Among 15 crystals that contain aluminium, one with a volume per atom of 8.7 Å³ (tolerance 0.6 Å³) is sought. Each candidate is calculated separately, PBE in the unnamed code.

Already available for all candidates is the mean atomic mass:

```
candidate          mean atomic mass (u)
AlCu (rock salt)                   45.3
AlIn2Sb3 (I-4m2)                  103.7
Al3C2 (P6/mmm)                     21.0
Y3AlN4 (Pm-3m)                     43.7
YAl2N3 (P3m1)                      30.8
ScAlTlAs3 (P-6m2)                  83.5
Al3Te2 (R-3m)                      67.2
TiTaAlWC4 (P1)                     61.0
AlInAs2 (P-4m2)                    72.9
Al5Cu (P-6m2)                      33.1
Al3Ni2 (P4/mbm)                    39.7
CrAl3N4 (Pm-3m)                    23.6
Al2BAs2 (I4/mmm)                   42.9
AlGa3P4 (P-43m)                    45.0
Hf6Al2O15 (P2)                     59.3
```

Earlier results for crystals that contain aluminium show that those with a higher mean atomic mass mostly have a larger volume per atom. This guides the choice of the next candidate. The first candidate is AlGa3P4. Its volume per atom comes out as 20.9 Å³. Too high, so a crystal with a lower mean atomic mass is next: CrAl3N4 (mean atomic mass 23.6 u). It gives 8.6 Å³. The result is close enough to 8.7 Å³, and the search ends with this crystal.